For Fe (bcc), the strain along [110] under uniaxial stress is sought at which a volume per atom of 11.079 Å³ is obtained, with a tolerance of 0.006 Å³. All runs were carried out with PBEsol in GPAW. Runs are possible at 0, +0.75, +1.5 and +2.25 % only, and no other settings were considered.

The first calculation, at 0 %, gives 11.007 Å³. Because stretching a crystal usually gives it more volume, and the current value is too low, the search was moved to +1.5 %. There, 11.081 Å³ was obtained. Since the deviation from 11.079 Å³ is within the tolerance, this setting was accepted and the search was terminated after two runs.